Finding the shear strain between [100] and [001] that gives Sc3Al2N5 (Immm) the wanted mean nearest-neighbour distance

We want to find the shear strain between [100] and [001] that brings the mean nearest-neighbour distance of Sc3Al2N5 (Immm) to 2.073 Å, within 0.002 Å. The mean nearest-neighbour distance is calculated with PBEsol, using VASP 6.6.1. Calculations can be run only at the following settings: 0, +1.5, +3 and +4.5 %.

Starting at 0 %, the calculation gives 2.106 Å. The starting setting sat at the edge of what is available, and the value it produced is too high. That leaves only settings on one side. Running +3 % next gives 2.074 Å. This meets the tolerance, and no further runs are needed.